At which strain along [001] under uniaxial stress does the uniaxial stress of Cd2Sn2Te3Se (Pmm2) come to 0.6 GPa, within 0.1 GPa? This is answered with calculations in CP2K 2026.2, using rev-vdW-DF2. The only settings that can be computed are -2.4, -1.2, +1.2 and +2.4 %.

The search starts at +2.4 %. The result is 1.1 GPa. The current value is too high. From physics, more stretching needs more tensile stress. The search therefore moves to -1.2 %. This run gives -0.6 GPa. By a linear estimate, the target lies at about +1.3 %. We take the nearest available setting, +1.2 %. The result is 0.6 GPa. The result falls inside the tolerance. The search is complete.